## Finding the strain along [001] under uniaxial stress that gives Pd (fcc) a chosen volume per atom

Our question: at what strain along [001] under uniaxial stress does the volume per atom of Pd (fcc) reach 15.445 Å³, within 0.005 Å³? We answer it with PBE calculations in Quantum ESPRESSO. Keep in mind that we cannot pick any setting we like. Runs exist for -1.2, 0, +1.2 and +2.4 % and nothing else.

Run one, at +1.2 %, gives 15.409 Å³. Physics tells us that stretching a crystal usually gives it more volume. The value is too low, so we step to +2.4 %. The result is 15.445 Å³. This is close enough. At +2.4 % we get 15.445 Å³, which meets the target. We needed two runs.